Our task is to locate the strain along [001] under uniaxial stress that brings the minimum direct gap of YAlO3 (Pnma) to 5.607 eV, within 0.020 eV, by means of PBEsol calculations in GPAW. Calculations are available only at the following settings: -2, -1, 0, +1 and +2 %.

Starting at 0 %, we obtain 5.688 eV. Because the value is too high and its dependence on the setting is not yet known, a second run follows at +1 %. It gives 5.603 eV. This agrees with the target within the tolerance, and the search concludes.